Target: a density of states near the Fermi level of 0.474 states/eV per atom for TiPdSi2 (P2_1/m), within 0.006 states/eV per atom. Setting: share of Si replaced by Sn. Method: PBE in VASP 6.6.1. Calculations are available only at 0, 6.25, 12.5 and 25 %.

A first run at 12.5 % yields 0.530 states/eV per atom. This is too high. One run does not show which way to go. A second run at 25 % gives 0.546 states/eV per atom. The value moved away from the target. We go to the other side, to 0 %, and obtain 0.431 states/eV per atom. The results at 0 % and 12.5 % lie on either side of the target. A run at 6.25 % gives 0.472 states/eV per atom. This value is close enough to 0.474 states/eV per atom. The search is complete after four runs.

All runs described above are listed below in order.

| share replaced (%) | DOS within 0.4 eV of the Fermi level (states/eV per atom) |
|---|---|
| 12.5 | 0.530 |
| 25 | 0.546 |
| 0 | 0.431 |
| 6.25 | 0.472 |